Using VASP with PBE, I determine which of 11 crystals of four elements has a density of 4.672 g/cm³, to within 0.100 g/cm³, by calculating one candidate after another.

The mean atomic mass is already known for each candidate:

```
candidate            mean atomic mass (u)
YScAl2N4 (Cmmm)                        30
Ca4BiAsO (I4mm)                        66
Sc4AlInFe2 (Pmmm)                      54
Ca2CdCuS4 (P4/mmm)                     48
BaMgTi2O6 (Amm2)                       35
ZrTi2MoSi4 (C2/m)                      49
Zn4Te2SeS (R3m)                        78
Si3Ge2SnN8 (Pm)                        33
Y4MgScFe2 (R-3m)                       67
TiVMnCo (P4mm)                         53
ZnHg3Se2S2 (I4/mmm)                   111
```

Guide for the search: among crystals of four elements, earlier results show that a higher mean atomic mass mostly comes with a higher density.

1. Run 1: Zn4Te2SeS, with a density of 5.078 g/cm³.
2. The last value is too high. I continue with Y4MgScFe2, whose mean atomic mass of 67 u is lower, and get 4.707 g/cm³.

This is the crystal sought. The search is complete.